**Which of the crystals of four elements has the longitudinal speed of sound we want**

Here we have 14 crystals of four elements, and we want the one whose longitudinal speed of sound is 4.1 km/s, give or take 0.2 km/s. The longitudinal speed of sound of each candidate gets calculated with PET-OMat-S in UPET, one after the other.

So we start from what earlier calculations give for the volume per atom of each candidate:

| candidate | volume per atom (Å³) |
|---|---|
| YSc3GaN5 (R3m) | 11.804 |
| Mg3Be2CdTe6 (Cm) | 30.484 |
| TiPtRuSi2 (I-4m2) | 15.356 |
| MgNbVO6 (Cm) | 12.263 |
| SrY2CoO5 (Immm) | 13.594 |
| Hf2VMn4W (R-3m) | 14.085 |
| BaHfAl2O6 (P4/mmm) | 10.709 |
| HfTi3NbN5 (I4mm) | 10.424 |
| Ti3TaNb4Ru8 (P4mm) | 15.530 |
| HfTa4W2C7 (R3m) | 11.169 |
| Mn4Fe3CoPt4 (Pmm2) | 13.330 |
| NaLaPI (P4/mmm) | 30.441 |
| FeCoRuGe (R-3m) | 12.741 |
| Pb3TeSeS (P3m1) | 30.697 |

Earlier results for crystals of four elements show that those with a larger volume per atom mostly have a lower longitudinal speed of sound, so we use that to choose.

First up is YSc3GaN5, at 7.7 km/s.

That is too high, so a crystal with a larger volume per atom comes next: Pb3TeSeS, with a volume per atom of 30.697 Å³. It gives 3.0 km/s.

The result lies below the target. The next candidate therefore has a smaller volume per atom, namely NaLaPI at 30.441 Å³, and gives 4.0 km/s.

So this is the crystal we were looking for.